# Search among crystals of space group Pmn2_1 by mean nearest-neighbour distance

Among 11 crystals of space group Pmn2_1, a crystal with a mean nearest-neighbour distance of 2.55 Å within 0.03 Å is sought. The mean nearest-neighbour distance is calculated for one candidate at a time, with LDA in GPAW 26.7.0.

The table below lists the known mean atomic mass of each candidate.

| candidate | mean atomic mass (u) |
|---|---|
| Ga2AsP | 61 |
| NiPdGe2 | 78 |
| Pd2GePb | 123 |
| NiPdSi2 | 55 |
| CoPdSiGe | 67 |
| GeSn2C | 81 |
| NiPdSn2 | 101 |
| ZnBeO2 | 27 |
| WMoS4 | 68 |
| MgZnO2 | 30 |
| InAlN2 | 42 |

Among crystals of space group Pmn2_1, a higher mean atomic mass has mostly gone with a larger mean nearest-neighbour distance in earlier results. The choice of candidate is guided by this. A value of 2.31 Å is calculated for the first candidate, NiPdSi2. As the last value lies below the target, GeSn2C, with a higher mean atomic mass of 81 u, follows. It yields 2.27 Å. For GeSn2C, the result departs from the target, against the expected tendency. This shows that more than the mean atomic mass is involved. The search proceeds. A higher mean atomic mass is sought because the last value is too low. The candidate NiPdSn2 (101 u) is taken and gives 2.56 Å. This is the crystal that was looked for. The search is concluded after three runs.